Using UPET 0.3.1 at the PET-OMAD-S level, we searched for the share of Ti replaced by Zr giving TiB2 (P6/mmm) a longitudinal speed of sound of 9.47 km/s, within 0.10 km/s. The settings open to us are limited to 0, 33.3, 66.7 and 100 %.

At 0 % the result is 11.17 km/s. Starting from an extreme setting gave a value above the target. That leaves only the settings on one side, and 33.3 % comes next, at 10.12 km/s. The last two points, joined by a straight line, meet the target at about 54 %. We used 66.7 %, the nearest setting, which gives 9.47 km/s. That is within the tolerance of the target, so the search stops here.